## Search over strain along [0001] under uniaxial stress for a target band gap in Zn8TeSe7 (R3m)

We search for the strain along [0001] under uniaxial stress at which the band gap of Zn8TeSe7 (R3m) reaches 0.415 eV within 0.010 eV, using PBEsol calculations in Quantum ESPRESSO. The available settings are limited to -1.5, -0.75, 0, +0.75 and +1.5 %.

A first run at 0 % gives a value of 0.367 eV.

The value falls short of the target. To find the direction, we run a second calculation at +1.5 %, which gives 0.256 eV.

The last two runs define a straight line that meets the target at about -0.65 %. We therefore calculate at -0.75 %, the nearest option, which gives 0.417 eV.

This satisfies the tolerance, and the search concludes.

The following table collects every run from this section, in the order of execution.

\begin{tabular}{lr}
\hline
strain (\%) & band gap (eV) \\
\hline
0 & 0.367 \\
1.5 & 0.256 \\
-0.75 & 0.417 \\
\hline
\end{tabular}